The aim is to establish, by PBEsol calculations in VASP 6.6.1, the biaxial strain in the (0001) plane at which the extinction coefficient at 193 nm of Al3B3SbP2N3 (P31m) equals 2.02 to within 0.01. Runs are limited to -0.75, 0, +0.75 and +1.5 %, and no intermediate settings are available.

The first run, at −0.75 %, gives 1.94. Starting from an extreme setting produced a value that is too low, so every remaining candidate lies on the opposite side. Running 0 % next yields 1.96. The last step went the right way but not far enough, so the next run was at +0.75 %. It gives 2.02. This meets the target of 2.02 within tolerance. The search is complete after three runs.